Tuning the lattice parameter b of TaCo2Mo (Cmmm) by share of Co replaced by Pd

This brief looks for the share of Co replaced by Pd at which TaCo2Mo (Cmmm) has a lattice parameter b of 7.5846 Å, to within 0.0100 Å. The calculations use PET-OMAD-S and are run with UPET 0.3.1. For reference, the available settings are 0, 6.25, 12.5 and 25 %, and no others.

The search starts at 0 %, with a result of 7.2827 Å. Since the first run already used the outermost setting and fell short, only one side of the range is left to try. With 6.25 %, the value comes out at 7.3462 Å.

A straight line through the last two runs reaches the target at about 29.7 %. The nearest available setting is 25 %, which gives 7.5782 Å. The result meets the target within the tolerance, which ends the search after three runs.